### Selecting the biaxial strain in the (0001) plane for a given density in BN (P6_3/mmc)

Calculations with r2SCAN+rVV10 in VASP are used to find the biaxial strain in the (0001) plane at which the density of BN (P6_3/mmc) matches 2.413 g/cm³, with a tolerance of 0.010 g/cm³. Runs were possible at -2.4, -1.2, 0, +1.2 and +2.4 % only, and the discussion below is confined to these settings.

At 0 %, the initial calculation yields a value of 2.353 g/cm³. At -1.2 %, the calculation gives 2.409 g/cm³. This setting was selected because the preceding value was too low and because stretching a crystal usually lowers its density. This is sufficiently close to the target value of 2.413 g/cm³, and the search ends here.